We look among 15 crystals of three elements for one with a band gap of 1.32 eV, within 0.10 eV. The band gap is calculated for one candidate at a time, with revPBE+D3(BJ) in VASP. The table lists the mean atomic mass of each candidate, which is already known.

```json
[
  {"candidate": "SnPbBi2 (R3m)", "mean atomic mass (u)": 186.0},
  {"candidate": "Al2GaAs3 (P3m1)", "mean atomic mass (u)": 58.1},
  {"candidate": "Zn3CdF8 (Pm-3m)", "mean atomic mass (u)": 38.4},
  {"candidate": "MgZnO2 (P3m1)", "mean atomic mass (u)": 30.4},
  {"candidate": "Cu3SbP (P-6m2)", "mean atomic mass (u)": 68.7},
  {"candidate": "Al3Sb2As (Imm2)", "mean atomic mass (u)": 66.6},
  {"candidate": "MgZn5O6 (P3m1)", "mean atomic mass (u)": 37.3},
  {"candidate": "SiGeO4 (P6_3mc)", "mean atomic mass (u)": 27.5},
  {"candidate": "Ca3GeO (Pm-3m)", "mean atomic mass (u)": 41.8},
  {"candidate": "Ge3Sn3N8 (R3)", "mean atomic mass (u)": 49.0},
  {"candidate": "MgSnO2 (P2_1/m)", "mean atomic mass (u)": 43.8},
  {"candidate": "KBiO2 (R-3m)", "mean atomic mass (u)": 70.0},
  {"candidate": "MgZnO2 (Pmn2_1)", "mean atomic mass (u)": 30.4},
  {"candidate": "LiBiO2 (R-3m)", "mean atomic mass (u)": 62.0},
  {"candidate": "CaZn5O6 (P3m1)", "mean atomic mass (u)": 38.6}
]
```

The choice follows a trend from earlier results for crystals of three elements: where the mean atomic mass is higher, the band gap is mostly smaller.

A first calculation, for SiGeO4, gives 3.89 eV.

Too high, so a crystal with a higher mean atomic mass is tried: KBiO2, at 70.0 u, which gives 1.02 eV.

A linear estimate from the last two results points to a mean atomic mass near 65.6 u. The closest remaining candidate is Al3Sb2As (66.6 u). Its result is 1.05 eV.

Since this is too low, a crystal with a lower mean atomic mass is taken next: Al2GaAs3, with a mean atomic mass of 58.1 u, which gives 1.32 eV.

This crystal matches the target of 1.32 eV. No further candidates are needed.